### Searching films that contain silicon for a target work function

The question is which of 13 films that contain silicon has a work function of 5.015 eV, within 0.060 eV. The work function is calculated with LDA in SIESTA, one candidate at a time.

For reference, the table gives the mean nearest-neighbour distance of all candidates. The numbers are from earlier calculations.

| candidate | crystal structure | film | mean nearest-neighbour distance (Å) |
|---|---|---|---|
| CoNiSi2(010) | Pmn2_1 | 5.2 Å | 2.25 |
| CdCoIrSi(110) | P4mm | 4.0 Å | 2.37 |
| NiPdSi2(100) | P2_1 | 4.5 Å | 2.36 |
| Co2SiGe(100) | P2_1 | 8.9 Å | 2.30 |
| Ni3PtSi4(001) | – | 11 Å, Pt at the surface | 2.27 |
| Zn3Cu3Si2(100) | – | 7 Å, Zn at the surface | 2.47 |
| TiNbNi2Si4(100) | – | 8 Å, Nb at the surface | 2.37 |
| Ni3PdSi4(001) | – | 11 Å, Pd at the surface | 2.27 |
| Zr9Si4As2(100) | – | 11 Å, As at the surface | 2.65 |
| Zr9Ga2Si4(100) | – | 11 Å, Ga at the surface | 2.64 |
| Cu3Si(100) | – | 7 Å, Cu at the surface | 2.42 |
| Zn2GaNi4Si(110) | – | 8 Å, Si at the surface | 2.38 |
| TiTaNi2Si4(100) | – | 8 Å, Ta at the surface | 2.37 |

The choice of candidate relies on earlier results for films that contain silicon. In those results, the work function is mostly smaller where the mean nearest-neighbour distance is larger.

For Co2SiGe(100), the first candidate, the work function is 4.653 eV. The value falls short of the target. The search moves to a smaller mean nearest-neighbour distance. CoNiSi2(010) has 2.25 Å and gives 5.018 eV. This crystal is the one that was searched for.